Adjusting pressure to set the minimum direct gap of CsCdCl3 (cubic perovskite)

The question was at which pressure the minimum direct gap of CsCdCl3 (cubic perovskite) reached 2.22 eV, within 0.01 eV. It was answered with WC calculations in ABINIT. The calculations used structures previously relaxed with r2SCAN. Runs were available for 0, 0.5, 1 and 1.5 GPa, and only for these.

The run at 0 GPa came first and yielded 2.11 eV. With the first run at the end of the range and its value too low, only one direction was left to search. The run at 0.5 GPa followed and returned 2.17 eV. A linear estimate from the last two runs put the target at about 0.92 GPa. The run was made at 1 GPa, the closest setting available, and gave 2.22 eV. The search ended here, since the result was within the tolerance.

All runs are collected in the table below, in the sequence in which they were performed.

```
pressure (GPa)  minimum direct gap (eV)
0                                  2.11
0.5                                2.17
1                                  2.22
```